The target is a density of 3.5 g/cm³, with a tolerance of 0.5 g/cm³, and the candidates are 16 crystals of three elements. Their density is calculated one by one with AM05 in VASP. The following table gives the mean atomic mass of each candidate, which is known beforehand.

\begin{tabular}{lrr}
\hline
candidate & structure & mean atomic mass (u) \\
\hline
LiPN2 & I-42d & 16.5 \\
NiRuGe & P4/nmm & 77.5 \\
NaBiS2 & P4/mmm & 74.0 \\
SrGa3Pt & I4mm & 98.4 \\
Ga2CdSe4 & I-4 & 81.1 \\
CaZn2Ge2 & P4/nmm & 63.2 \\
PtReSb & half-Heusler & 167.7 \\
InCuO2 & P3m1 & 52.6 \\
PdPtSi2 & Pmc2\_1 & 89.4 \\
BaMoS4 & I4\_1/a & 60.3 \\
ZrSn3Te8 & R-3m & 122.3 \\
InAu2Sn & P-6m2 & 156.9 \\
ScBiO3 & R3c & 60.4 \\
Be4SO3 & P-43m & 14.5 \\
BaMgAl3 & I-4m2 & 48.5 \\
HfW2N3 & P-3m1 & 98.0 \\
\hline
\end{tabular}

Among crystals of three elements, earlier results show that those with a higher mean atomic mass mostly also have a higher density. This trend guided the choice of candidates.

As a starting point, InAu2Sn is calculated, giving a density of 11.9 g/cm³.

This is too high, so a crystal with a lower mean atomic mass is tried next: CaZn2Ge2, whose mean atomic mass is 63.2 u. It gives 5.6 g/cm³.

A straight line through the last two results puts the target at a mean atomic mass of about 32.0 u. Of the remaining candidates, LiPN2 comes nearest, with 16.5 u, and it gives 2.9 g/cm³.

The value falls short of the target, and the search therefore moves to a higher mean atomic mass. For BaMgAl3, with a mean atomic mass of 48.5 u, the result is 3.3 g/cm³.

This meets the target: BaMgAl3 has a value of 3.3 g/cm³, close enough to 3.5 g/cm³, found after four runs.